Which of 12 crystals of space group I-42m has a band gap of 3.69 eV, within 0.10 eV? To find out, I calculated the band gap with PBEsol in FLEUR for one candidate after another. All structures come from an earlier relaxation with r2SCAN, and I used them as they were. Here are the candidates with their mean atomic mass, which I had before the search.

```
candidate   mean atomic mass (u)
In4GeBi2Te                134.68
Al2SnPbO6                  47.59
HfAl2PbO6                  53.56
Mg2GaAgS4                  44.31
Sc2CuAgS4                  48.70
Al2CuAgS4                  44.20
Zn4TeSe2S                  72.39
SrCaZr2O6                  40.61
Cu2HgGeTe4                113.84
Cu2HgI4                   119.33
LuScIn2O6                  54.56
Cu2HgSiS4                  60.50
```

The choice of candidates follows earlier results for crystals of space group I-42m: there, those whose mean atomic mass is higher mostly have a band gap that is smaller. First I calculated LuScIn2O6 and got 1.65 eV. Since the result was too low, the next candidate needed a lower mean atomic mass. I chose SrCaZr2O6, with 40.61 u, and got 3.74 eV. This crystal is the one I was looking for, so the search ends here.